Goal of this workflow: among 10 magnesium interstitials in crystals that contain oxygen, find one whose defect formation energy is within 0.2 eV of 1.4 eV. The candidates are calculated one at a time in VASP at the PBEsol level. For reference, the candidates and their maximum shifts of a host atom from earlier calculations are:

| candidate | crystal structure | defect | max. shift of a host atom (Å) |
|---|---|---|---|
| MgTi2GeO6 | R3 | Mg interstitial, cell of 41 atoms | 0.5 |
| MgGaInO4 | R3m | Mg interstitial, cell of 29 atoms | 0.9 |
| MgSe2O5 | Pbcn | Mg interstitial, cell of 33 atoms | 1.2 |
| MgO | wurtzite | Mg interstitial, cell of 37 atoms | 0.4 |
| MgZn2CdO4 | P3m1 | Mg interstitial, cell of 33 atoms | 1.3 |
| MgZn3O4 | P3m1 | Mg interstitial, −2% biaxial strain in the (0001) plane, cell of 33 atoms | 1.6 |
| Mg3Pb2As2O2 | I4/mmm | Mg interstitial, cell of 37 atoms | 1.2 |
| MgZnGe2O6 | R3 | Mg interstitial, cell of 41 atoms | 0.5 |
| Mg2SiO4 | Pbam | Mg interstitial, cell of 29 atoms | 0.8 |
| MgZnO2 | Pmc2_1 | Mg interstitial, cell of 33 atoms | 1.1 |

Previous results for magnesium interstitials in crystals that contain oxygen show defect formation energy mostly decreasing as maximum shift of a host atom increases, so the candidates are chosen with that in mind. The first candidate is the Mg interstitial in MgO, and its defect formation energy comes out at 4.6 eV. Too high, so we pick a candidate with a larger maximum shift of a host atom. The Mg interstitial in MgGaInO4 has 0.9 Å and gives 2.3 eV. A linear estimate from the last two results points to a maximum shift of a host atom of roughly 1.1 Å. We take the Mg interstitial in MgZnO2, at 1.1 Å the nearest one left, and obtain 1.5 eV. This crystal meets the target within the tolerance. The search took three runs in total.